We search for the pressure at which the volume per atom of CdHgPBr (Pmm2) reaches 26.55 Å³ within 0.30 Å³, computing each run with PBEsol in GPAW. The setup permits runs at 0, 2, 4, 6 and 8 GPa. No intermediate or further settings enter the calculation.

The first run, at 0 GPa, gives 29.09 Å³. So far the value is too high. We know that pressure lowers the volume per atom. The next run therefore uses 2 GPa and returns 27.65 Å³.

The last two runs define a line that meets the target at roughly 3.5 GPa. We take the nearest setting, 4 GPa, and get 26.51 Å³. That meets the tolerance, so no further run is needed.